At which biaxial strain in the (010) plane does the volume per atom of GaB3P2N2 (Imm2) come to 14.169 Å³? The tolerance is 0.009 Å³. Runs are done with PBE+D3(BJ) in the unnamed plane-wave code. Calculations can be done for -0.8, 0, +0.8 and +1.6 % and for no other settings.

The first run is at 0 %. It gives 14.234 Å³. The value so far is too high. It is known that stretching a crystal usually gives it more volume. So the next setting is −0.8 %. It gives 14.164 Å³. This lies within the tolerance. The search ends. An interpolated estimate for exactly 14.169 Å³: about −0.743 %.